Which of 14 crystals of space group R-3m that contain oxygen has a density of 5.91 g/cm³, within 0.10 g/cm³? The density is calculated with PBEsol in the unnamed plane-wave code, one candidate at a time. The mean atomic mass of each candidate, known beforehand, is listed here.

| candidate | mean atomic mass (u) |
|---|---|
| InAgO2 | 63.67 |
| MnO | 35.47 |
| LiAlO2 | 16.48 |
| GaAgO2 | 52.40 |
| LiGaO2 | 27.17 |
| LiInO2 | 38.44 |
| Sr3Nb2O8 | 44.36 |
| Zr4SiO10 | 36.86 |
| Ti2CO | 30.94 |
| Zr2Hf2GeO10 | 51.47 |
| La3LuZr4O14 | 53.66 |
| Zr4TiO10 | 38.18 |
| In2Co3O2 | 62.63 |
| GeSnO2 | 55.83 |

Among crystals of space group R-3m that contain oxygen, a higher mean atomic mass has mostly gone with a higher density in earlier results, and the search uses this as a guide. Candidate 1, In2Co3O2, yields 7.54 g/cm³. Too high. Next is LiInO2, whose mean atomic mass is lower at 38.44 u. Result: 5.87 g/cm³. With this result the crystal in question is found, after two runs.